Using HSE06 in VASP 6.6.1, we work through 14 films that contain scandium, one at a time, in search of an ionisation energy of 6.362 eV within 0.200 eV. The calculations start from crystal structures relaxed with PBE. Earlier calculations give the band gap of each candidate, as the following table lists.

```
candidate          crystal structure                     film  band gap (eV)
La2YSc2InN6(010)                   –   7 Å, La at the surface           1.08
Lu2YSc3In3N9(010)                  –   7 Å, Lu at the surface           2.26
YScInN3(010)                       –    7 Å, Y at the surface           2.28
KScBr4(010)                     Cmmm                   10.6 Å           3.90
Sc2BiN3(010)                    Immm                    9.6 Å           2.40
YScN2(110)                    P4/mmm                    9.5 Å           1.14
ScGaO3(100)                     C2/m                   12.7 Å           5.14
ScInS3(010)                       Cm                    7.6 Å           2.53
NaScTeS(11-20)                   R3m                    6.0 Å           1.91
YSc2GaN4(110)                      –  10 Å, Ga at the surface           0.93
Sc2Se3(010)                     Pnma                    5.7 Å           2.23
ScTlS2(11-20)               P6_3/mmc                    9.5 Å           2.25
ScSnSe2I(100)                  I-4m2                    9.0 Å           2.08
YSc2N3(010)                     Immm                    7.0 Å           1.25
```

The choice follows a trend from earlier results for films that contain scandium: where the band gap is larger, the ionisation energy is mostly higher as well. The search starts at La2YSc2InN6(010), whose ionisation energy is 2.562 eV. The value falls short of the target, so we move to KScBr4(010), whose band gap of 3.90 eV is larger. It gives 7.639 eV. This is too high, so we turn to a crystal with a smaller band gap: ScInS3(010), with 2.53 eV, which gives 7.051 eV. We continue with ScSnSe2I(100), whose band gap is smaller at 2.08 eV, because the last result is too high. This yields 6.161 eV. A straight line through the last two results crosses the target at a band gap near 2.18 eV. We therefore calculate Sc2Se3(010), whose band gap of 2.23 eV is closest, and get 6.433 eV. With this value within the tolerance, the search has found its crystal after five runs.